## Selection among crystals that contain lithium by formation energy

From a set of 13 crystals that contain lithium, a crystal with a formation energy of -1.4699 eV/atom is sought, with a tolerance of 0.0900 eV/atom. The formation energy is computed for one candidate at a time using PBEsol in ABINIT 10.8.3. Values of the volume per atom from earlier calculations are available for each candidate and are shown in the table below.

| candidate | structure | volume per atom (Å³) |
|---|---|---|
| NaLiO | Pnma | 9.90 |
| NaLi7F8 | Fm-3m | 8.62 |
| LiTaO3 | R-3c | 10.54 |
| Li4SnO4 | Cmcm | 10.47 |
| NaLiGeTeO6 | R3 | 11.97 |
| LiCuI2 | Pmn2_1 | 28.86 |
| Li4Ti2SiGeO10 | P-4m2 | 10.37 |
| Li8SO3 | Pm-3m | 9.71 |
| LiNbSe3 | P4mm | 27.66 |
| LiNbS3 | P4mm | 24.17 |
| Li2SnTeO6 | R3 | 10.48 |
| LiAu | R-3m | 15.35 |
| Li2HIO | Pnma | 18.70 |

The selection of candidates is guided by earlier results for crystals that contain lithium, in which a larger volume per atom mostly goes with a higher formation energy. Starting with LiCuI2, the result obtained is -0.8108 eV/atom. As the result is too high, a candidate with a smaller volume per atom is taken next. For LiNbS3 (24.17 Å³), the calculation gives -0.8502 eV/atom. Since the result exceeds the target, the next candidate should have a smaller volume per atom. Li2HIO, at 18.70 Å³, is selected and yields -1.5395 eV/atom. This crystal is therefore the one sought, and the search ends after three runs.